The search concerned Cs2SnCl6 (Fm-3m): at which pressure would its isotopically pure lattice thermal conductivity at 300 K be 1.25 W/(m K), within 0.06 W/(m K)? It was carried out with PBEsol in VASP 6.6.1. No settings other than 1.5, 3, 4.5 and 6 GPa could be used for the runs.

At 3 GPa, the first calculation yielded 1.06 W/(m K). The value was too low. Since one run alone did not indicate the direction, a second one followed at 6 GPa, giving 1.70 W/(m K).

A straight line through the two most recent runs met the target at roughly 3.9 GPa. Since 4.5 GPa was the nearest available setting, it was taken next. It gave 1.36 W/(m K). Although the target of 1.25 W/(m K) lay between the results of the adjacent settings 3 GPa and 4.5 GPa, neither result fell within the tolerance. 4.5 GPa came closest, giving 1.36 W/(m K). Interpolating linearly between the two results, the target would have been reached at about 3.9 GPa.

The runs described above are listed in the table below in the order in which they were carried out.

```
pressure (GPa),"lattice thermal conductivity at 300 K, single isotopes (W/(m K))"
3,1.06
6,1.70
4.5,1.36
```